Problem: which of 13 crystals of space group C2/m has a minimum direct gap of 5.968 eV within 0.200 eV? The minimum direct gap is calculated one candidate at a time with G0W0@PBE in VASP. Structures: relaxed with PBEsol prior to these calculations.

The mean atomic mass of each candidate is already known and is listed below.

```
candidate   mean atomic mass (u)
Mg3ZnO4                    25.29
Li4BrCl3                   26.75
SiGe3O8                    31.16
Hf3SiO8                    57.63
In2Si2O7                   36.16
Li5NbO5                    18.87
NbAlO4                     30.65
HfSi3O8                    32.56
Mg2CdHg3O6                 71.57
BaSn2PbS4                  88.77
Si2GeSnO8                  31.29
Si                         28.09
BaMg2Hg3O6                 73.64
```

In earlier results for crystals of space group C2/m, the minimum direct gap mostly falls as the mean atomic mass rises: a higher mean atomic mass goes with a smaller minimum direct gap. The candidates are chosen accordingly.

The first run, on Hf3SiO8, yields 4.388 eV.

The value is below the target, which calls for a lower mean atomic mass. In2Si2O7, at 36.16 u, gives 4.979 eV.

Since the value lies below the target, Mg3ZnO4 is chosen for its lower mean atomic mass of 25.29 u. It yields 5.912 eV.

This crystal is the one sought, and the search ends after three runs.